The formation energy across crystals of space group P4mm that contain sulfur and the search for a target value

Among 13 crystals of space group P4mm that contain sulfur, we look for a formation energy of -0.317 eV/atom, allowing a tolerance of 0.040 eV/atom. The formation energy is computed with PET-MAD-S 1.6 in UPET 0.3.1, one candidate at a time.

Values of the mean nearest-neighbour distance are already available for all candidates from earlier calculations and are summarized in the following table.

\begin{tabular}{lr}
\hline
candidate & mean nearest-neighbour distance (Å) \\
\hline
SrHfSb2S2 & 2.764 \\
BaSrCu2S2F2 & 2.450 \\
Mg3Pb3Se4S2 & 2.715 \\
BaPd2CS & 2.444 \\
BaHfSb2S2 & 2.811 \\
HfPbSb2S2 & 2.719 \\
Cs2Na2TeS & 3.184 \\
Zn3Pb3Se4S2 & 2.530 \\
Li2Mg2CS & 2.190 \\
Ta4SeS & 2.650 \\
Hg3Pb3Se4S2 & 2.793 \\
Cd3Pb3Se4S2 & 2.777 \\
Mg2Ag2CS & 2.263 \\
\hline
\end{tabular}

The choice of the next candidate follows a tendency seen in earlier results for crystals of space group P4mm that contain sulfur, where a larger mean nearest-neighbour distance mostly goes with a lower formation energy.

Starting with Zn3Pb3Se4S2, we obtain a formation energy of -0.526 eV/atom.

Since the result is too low, the next candidate should have a smaller mean nearest-neighbour distance. We choose BaPd2CS, with 2.444 Å, and obtain -0.326 eV/atom.

This crystal matches the target of -0.317 eV/atom within the tolerance and is the one that was looked for.